For W2MoO9 (Cmmm), the minimum direct gap is to be brought to 0.66 eV, within 0.02 eV, by choice of biaxial strain in the (001) plane. Each run is a calculation with PBEsol in VASP. Admissible settings: 0, +1.5, +3 and +4.5 %. No intermediate values can be computed.

The search begins at +3 %, where the value is 0.79 eV. Too high, direction unknown. Second run at +4.5 %: 0.67 eV. This meets the target 0.66 eV within the tolerance. The search ends, having taken two runs.